We wish to know the biaxial strain in the (001) plane at which the density of SrSiO3 (cubic perovskite) comes to 5.58 g/cm³, give or take 0.01 g/cm³. Calculations with PBEsol, carried out in VASP, will settle the question. It should be borne in mind that the computations are limited to -1.5, -1, -0.5 and 0 %.

A first calculation at −1 % yields 5.61 g/cm³.

Our value is too high at this stage. Since stretching a crystal usually lowers its density, the next setting to try is −0.5 %, and it gives 5.58 g/cm³.

This is within the tolerance, so the search stops here.